Among 11 crystals of space group C2/m that contain tungsten, one with a density of states near the Fermi level of 0.47 states/eV per atom is wanted, to within 0.02 states/eV per atom. The density of states near the Fermi level is obtained for each candidate in turn with r2SCAN, using VASP 6.6.1. All crystal structures were relaxed beforehand with PBE. For every candidate, the mean atomic mass is known in advance:

\begin{tabular}{lr}
\hline
candidate & mean atomic mass (u) \\
\hline
ZrHf2WC4 & 85.01 \\
CrWB8 & 32.23 \\
TiNi4W & 77.75 \\
TiWSn6 & 118.00 \\
TiAl6W & 49.20 \\
W2Mo & 154.54 \\
TiIn6W & 115.08 \\
FeWB8 & 32.62 \\
TiGa6W & 81.26 \\
WAs2 & 111.23 \\
TaWSi4 & 79.52 \\
\hline
\end{tabular}

Earlier results for crystals of space group C2/m that contain tungsten show that those with a higher mean atomic mass mostly have a higher density of states near the Fermi level. This trend, which holds for crystals of space group C2/m that contain tungsten, guides the choice of candidates.

Beginning with WAs2, the result is 0.37 states/eV per atom.

The result is below the target, which points to a crystal with a higher mean atomic mass. TiWSn6, whose mean atomic mass is 118.00 u, gives 0.69 states/eV per atom.

The value is too high. A crystal with a lower mean atomic mass is taken next, TiIn6W (115.08 u), and gives 0.48 states/eV per atom.

Being within the tolerance, this crystal satisfies the search, and no further candidates are examined.